The aim was to identify the strain along [0001] under uniaxial stress at which TeSeO6 (R-3) has a minimum direct gap of 2.60 eV, within 0.02 eV. To this end, N12-SX calculations were carried out with VASP 6.6.1. The structures used here were obtained from a preceding relaxation with r2SCAN. No runs are possible at settings other than -1.2, 0, +1.2 and +2.4 %.

A first run at 0 % gave 2.71 eV. A second run at +2.4 % was made to determine the direction, since the first value was too high. It yielded 2.49 eV.

A linear estimate based on the last two results places the target near +1.2 %. The closest available setting is +1.2 %, at which 2.60 eV was obtained. This is within the tolerance, and the search was therefore ended.